**Biaxial strain in the (110) plane required for a given strain normal to the plane in K2Te (antifluorite)**

Task: find the biaxial strain in the (110) plane at which K2Te (antifluorite) has a strain normal to the plane of 0.766 % (tolerance 0.080 %). Calculations are run with PBE in GPAW 26.7.0. Runs are possible only at the following settings: -1, -0.5, +0.5 and +1 %.

The search begins at +1 %, which gives -0.788 %.
Result so far: too low. It is known that a crystal that is stretched in a plane usually gets thinner across it. Accordingly, -0.5 % was run next and gave 0.402 %.
By a straight line through the two latest results, the target lies at about -0.96 %. The run at -1 %, nearest to it, gives 0.802 %.
The value is within the tolerance, and the search was stopped here, after three runs.

All runs described above are listed below in the order in which they were carried out.

| strain (%) | normal strain (%) |
|---|---|
| 1 | -0.788 |
| -0.5 | 0.402 |
| -1 | 0.802 |